The question here concerns ZnSiN2 (Pna2_1): what biaxial strain in the (010) plane brings its mean nearest-neighbour distance to 1.826 Å, give or take 0.001 Å? Calculations with r2SCAN, carried out in GPAW, provide the answer. For this question we are restricted to runs at 0, +0.8, +1.6 and +2.4 %.

The first run, at 0 %, gives 1.814 Å. The result up to this point is too low. It is known that stretching a crystal usually moves its atoms apart, so the setting has to be shifted accordingly, and with +0.8 % the calculation gives 1.818 Å. The linear estimate based on the two most recent runs is about +2.40 %. Since +2.4 % is the nearest setting available, we calculate there and find 1.826 Å. The result is close enough to the target value of 1.826 Å to fall within the tolerance, and the search is complete after three runs.